# The mean nearest-neighbour distance across crystals of space group Cm and the search for a target value

Goal: a mean nearest-neighbour distance of 2.076 Å, within 0.020 Å, among 10 crystals of space group Cm. Method: r2SCAN in the unnamed code, applied to one candidate after another. We already know the mean atomic mass of every candidate. It is listed below:

\begin{tabular}{lr}
\hline
candidate & mean atomic mass (u) \\
\hline
Si2Ge2Sn & 64.0 \\
TaW2CN2 & 98.1 \\
Ga2In4As3P3 & 76.4 \\
Zn3CdHg2O6 & 67.1 \\
AlGa3GeSb2Te & 85.0 \\
Al2Cd3SnO8 & 45.6 \\
NbN & 53.5 \\
SnPb3TeSe3 & 138.1 \\
Si7Sn5 & 65.8 \\
AlIn2As2P & 72.9 \\
\hline
\end{tabular}

The trend holds within crystals of space group Cm. Earlier results link a higher mean atomic mass to a larger mean nearest-neighbour distance in most cases. So the mean atomic mass guides the choice. The search begins with AlIn2As2P, which gives 2.464 Å. Above the target, so we move to a lower mean atomic mass. Al2Cd3SnO8 (45.6 u) yields 1.976 Å. Linear estimate from the last two results: mean atomic mass about 51.2 u. Closest remaining candidate NbN (53.5 u) gives 2.088 Å. That crystal meets the target of 2.076 Å. The search ends after three runs.